The pressure required for the mean nearest-neighbour distance of SiO2 (P6_322) to reach 1.609 Å, within a tolerance of 0.001 Å, is located by a series of PBE runs in VASP. The search was confined to the discrete settings 0, 2, 4, 6 and 8 GPa.

An initial run at 0 GPa yields 1.620 Å.

Because pressure usually brings the atoms closer together and the current value was too high, 4 GPa was chosen for the next run, giving 1.612 Å.

Linear estimation based on the last two runs gives a setting of about 5.5 GPa. The run at 6 GPa, the closest available, results in 1.608 Å.

The tolerance is therefore satisfied, and the search was completed after three runs.

The calculations described above are collected below, ordered as they were performed.

\begin{tabular}{lr}
\hline
pressure (GPa) & mean nearest-neighbour distance (Å) \\
\hline
0 & 1.620 \\
4 & 1.612 \\
6 & 1.608 \\
\hline
\end{tabular}